Which of 14 crystals of space group P3m1 that contain nitrogen has an elastic constant C33 of 193.4 GPa, within 10.0 GPa? I calculate the elastic constant C33 with MACE-MPA-0 in MACE 0.3.16, one candidate at a time.

The table gives the formation energy of each candidate, taken from earlier calculations.

| candidate | formation energy (eV/atom) |
|---|---|
| Y3Sc2AlN6 | -1.6118 |
| ZrTiMo4N6 | -0.6787 |
| AlGa2PN2 | -0.5377 |
| In6AsP2N3 | 0.0533 |
| Ga3AlN4 | -0.7635 |
| HfTiCrN3 | -1.3427 |
| ZrHfWN3 | -1.1898 |
| TiNbVN3 | -1.2561 |
| Sc2AlGaN4 | -1.2790 |
| Ti2CrCN2 | -1.1480 |
| InBPN | -0.1001 |
| GaInN2 | -0.1868 |
| AlIn3As3N | -0.1127 |
| HfWCN | -0.5440 |

In earlier results for crystals of space group P3m1 that contain nitrogen, the elastic constant C33 mostly falls as the formation energy rises, so a higher formation energy points to a lower elastic constant C33. I picked candidates on that basis. For ZrHfWN3, the first candidate, I get 351.9 GPa. The result is too high. I move to a higher formation energy and try AlGa2PN2 (-0.5377 eV/atom), which gives 220.2 GPa. That is too high, so I take a crystal with a higher formation energy next: GaInN2, with -0.1868 eV/atom. It gives 278.9 GPa. The result for GaInN2 moved away from the target, against the rule of thumb, so the formation energy is not all that counts. I continue the search. Since the value is above the target, I choose In6AsP2N3, whose formation energy is higher at 0.0533 eV/atom. Its result is 127.5 GPa. Drawing a straight line through the last two results, I expect the target at a formation energy of about -0.0512 eV/atom. InBPN, with -0.1001 eV/atom, is nearest and gives 190.2 GPa. This crystal meets the target of 193.4 GPa, which ends the search.